Among 12 crystals that contain magnesium, the aim was to find one with a mean nearest-neighbour distance of 2.1571 Å, within 0.0500 Å. Each candidate was calculated separately with MACE-MPA-0 in MACE.

The mean atomic mass of each candidate was already known and is listed in the following table.

| candidate | structure | mean atomic mass (u) |
|---|---|---|
| MgZrO3 | R-3 | 32.7 |
| Mg2Zn4SeS5 | P3m1 | 45.8 |
| Mg4ZnO5 | R-3m | 24.3 |
| BaLi2MgAs2O8 | P-3 | 32.4 |
| Mg4TeSe2S | P3m1 | 51.9 |
| Mg3Zn4O7 | R3m | 31.9 |
| Mg2ZnCdO4 | C2 | 36.3 |
| MgSnPb2Te4 | P2/m | 133.5 |
| NaMgAs | P4/nmm | 40.7 |
| Mg2BeSeS2 | P3m1 | 33.5 |
| Mg8Se3S5 | P3m1 | 37.0 |
| LuMg | CsCl type | 99.6 |

Earlier results showed a trend for crystals that contain magnesium: those with a higher mean atomic mass mostly had a larger mean nearest-neighbour distance. This guided which candidate was tried.

I started with Mg8Se3S5, which gave 2.5013 Å. This was too high, so a crystal with a lower mean atomic mass was chosen next: Mg4ZnO5, whose mean atomic mass was 24.3 u. It gave 2.1273 Å. The result was within the tolerance, so this crystal was the one looked for.